At which biaxial strain in the (10-10) plane does Ga2O3 (R-3c) reach a band gap of 3.822 eV, within 0.010 eV? r2SCAN+D3(BJ)-ATM calculations in the unnamed plane-wave code answer this. The geometries come from an earlier relaxation with r2SCAN. The available settings are -3.6, -2.4, -1.2 and 0 %, and no others.

Start at 0 %, which gives 3.551 eV. Since the first run, at an end setting, already gave a value that is too low, only one side is left. Next: -1.2 %, giving 3.683 eV.

The last two runs, joined by a straight line, point to about -2.5 %. At -2.4 %, the closest available, the result is 3.775 eV. Not far enough yet. Further on, at -3.6 %, the result is 3.819 eV. This is within the tolerance of the target, so the search ends.

Each run described so far appears below, first to last.

```
strain (%)  band gap (eV)
0                   3.551
-1.2                3.683
-2.4                3.775
-3.6                3.819
```